This section looks at the volume per atom of ZnCd4S5 (Cm). We look for the share of S replaced by Se where it equals 23.9 Å³, within 0.1 Å³. All runs use Stillinger-Weber in LAMMPS. The runs are limited to 0, 20, 60, 80 and 100 %.

We start at 80 %. The result is 26.0 Å³. This is above the target. We cannot yet tell which way to move. A second run at 100 % gives 26.6 Å³.

The last step went the wrong way. So the next run is at 20 %, on the other side. It gives 24.3 Å³. We draw a straight line through the last two results. It meets the target at about 6 %. So we run at 0 %, the closest available setting, and get 23.7 Å³. The settings 0 % and 20 % are neighbours. The target of 23.9 Å³ lies between their results. Neither result is within the tolerance. The closest one is 0 %, with 23.7 Å³. A straight line between the two results reaches the target at about 7 %.